I searched for the pressure that gave Se2C (Pnma) a lattice parameter a of 8.58 Å within 0.06 Å, calculating each setting with HSE06+D3 in VASP 6.6.1. Only the settings 0, 2, 4 and 8 GPa were available for runs, so I could not check anything in between.

The starting point was 0 GPa, and the run there gave 9.28 Å. Since pressure usually shortens the lattice parameters and the current value was too high, the next run went to 4 GPa. That run gave 8.27 Å. The last two runs, joined by a straight line, pointed to about 2.8 GPa. The closest setting I could use was 2 GPa, and it gave 8.55 Å. Since that was close enough to 8.58 Å, no further runs were needed.